The task is to find, among 11 crystals that contain silicon, one whose minimum direct gap is 6.8 eV within 0.2 eV. The minimum direct gap comes from LAK calculations in VASP, run for one candidate at a time. Before these calculations, the structures had been relaxed with LDA.

Every candidate has a known mean atomic mass, shown in the following table.

| candidate | structure | mean atomic mass (u) |
|---|---|---|
| HfSiC2 | Cm | 58 |
| SiO2 | rutile | 20 |
| ZrSiC2 | Cm | 36 |
| HfSiGeSnO8 | P-1 | 44 |
| Si4SnC5 | R3m | 29 |
| ZrSi3O8 | Cmmm | 25 |
| Si5GeN8 | Pm | 23 |
| LuTaSi2O8 | I-4m2 | 45 |
| Si3GeO8 | C2 | 24 |
| Si3N4 | P6_3/m | 20 |
| SiGeSn2O8 | Cmm2 | 39 |

For crystals that contain silicon, earlier results link a higher mean atomic mass to a smaller minimum direct gap in most cases. This is used to pick the next candidate.

I started with LuTaSi2O8 and got a minimum direct gap of 4.4 eV. The result is below the target, so I moved to a crystal with a lower mean atomic mass, namely Si4SnC5 at 29 u. It gives 3.4 eV. The value for Si4SnC5 went away from the target despite its mean atomic mass, so that property alone does not settle it. The search goes on from here. Since the value falls short, a candidate with a lower mean atomic mass comes next. That is SiO2 (20 u), which gives 6.9 eV. This is close enough to 6.8 eV, and the search ends here after three runs.